Among 11 crystals of the CsCl type, we search for one with an electronic permittivity of 3.36 within 0.07, calculating each candidate separately with PBEsol in Quantum ESPRESSO 7.5. Values of band gap from earlier calculations are collected for all candidates in the following table.

```
candidate  band gap (eV)
CsI                 3.84
KI                  3.32
RbCl                4.95
KBr                 3.99
RbI                 3.42
LiBr                3.06
AgCl                0.45
LiI                 2.15
RbBr                4.08
LiCl                4.42
KCl                 5.00
```

The next candidate was chosen using a trend from earlier results for crystals of the CsCl type: a larger band gap mostly goes with a lower electronic permittivity. The first calculation, for RbBr, gives 3.00. Since the value is too low, the next candidate is RbI, with a smaller band gap of 3.42 eV. Its result is 3.37. This is within the tolerance, and the search ended after two runs with this crystal.